For Si3GeSn2N8 (C2), the biaxial strain in the (001) plane is sought at which the band gap equals 1.736 eV within 0.010 eV. All runs use PBE in Quantum ESPRESSO. Of all possible settings, only -1.6, -0.8, 0, +0.8 and +1.6 % are covered by calculations.

The first run, at 0 %, gives 1.716 eV.
Too low, and with only one point the trend is unknown. A run at -0.8 % gives 1.765 eV.
No setting meets the target. Neighbouring settings -0.8 % and 0 % give results on either side of 1.736 eV, both outside the tolerance. Of the two, 0 % comes closest with 1.716 eV, and a linear interpolation places the target at about -0.33 %.